### Finding the thickness of a film with (110) faces that gives Mg3ZnO4 (P4/mmm) a chosen electron affinity

Using r2SCAN+D4 in the unnamed plane-wave code, we vary the thickness of a film with (110) faces for Mg3ZnO4 (P4/mmm) until its electron affinity comes to 1.945 eV, within 0.010 eV. Runs are possible only at the following settings: 4.2, 6.3, 8.5 and 10.6 Å.

Starting at 4.2 Å, we get 2.077 eV. Since the first run already used a setting at the edge of the range and gave too high a value, only one direction is left. The run with 8.5 Å gives 1.869 eV. Since the target falls between the runs at 4.2 Å and 8.5 Å, the next run is at 6.3 Å, in between. The result is 1.947 eV. That is within the tolerance, which ends the search after three runs.

Here is the full list of runs, kept in the order in which they were made.

```
thickness (Å)	electron affinity (eV)
4.2	2.077
8.5	1.869
6.3	1.947
```